The task is to find the share of Ge replaced by Sb giving SiGe2 (I-4m2) a distance to the site's neighbours of 2.4170 Å, to within 0.0100 Å. Runs are done with r2SCAN in GPAW. Calculations can be run at 0, 5, 12.5 and 25 % and at no other settings.

We start at 12.5 % and obtain 2.6023 Å. Too high. One point gives no direction, so the second run is at 25 %, giving 2.6155 Å. Wrong direction. We switch to the other side, 0 %, and get 2.4143 Å. This is close enough to the target, and the search ends after three runs. By interpolation, the value would be exactly 2.4170 Å at about 0.18 %.